# Finding the biaxial strain in its plane at which GaIn3Se3S (single layer) reaches the wanted minimum direct gap

This report tracks a search for the biaxial strain in its plane that brings the minimum direct gap of GaIn3Se3S (single layer) to 1.81 eV within 0.02 eV, using r2SCAN in the unnamed plane-wave code. Runs are possible only at -1.5, -0.75, 0, +0.75 and +1.5 %.

Starting at 0 % gives 2.08 eV.

This is too high, and one run does not show which way to go, so a second run follows at +0.75 %. It gives 1.94 eV.

A straight line through the last two runs reaches the target at about +1.45 %. The nearest available setting, +1.5 %, gives 1.81 eV.

The result meets the target of 1.81 eV within tolerance, and the search is complete.